Search over biaxial strain in the (0001) plane for a target density in MgI2 (CdI2 type)

Calculations with PBE+D3(BJ) in GPAW were used to establish at which biaxial strain in the (0001) plane the density of MgI2 (CdI2 type) comes to 4.53 g/cm³, with a tolerance of 0.01 g/cm³. Of all conceivable settings, runs are possible only at -2, -1, 0, +1 and +2 %.

An initial calculation at +2 % resulted in 4.47 g/cm³. As the result is too low and stretching a crystal usually lowers its density, the search was moved accordingly. With 0 %, 4.59 g/cm³ was obtained. A linear estimate from the last two results places the target near +1.0 %. The closest available setting is +1 %, which gave 4.53 g/cm³. With 4.53 g/cm³ at +1 %, the target is met, and the search ends after three runs.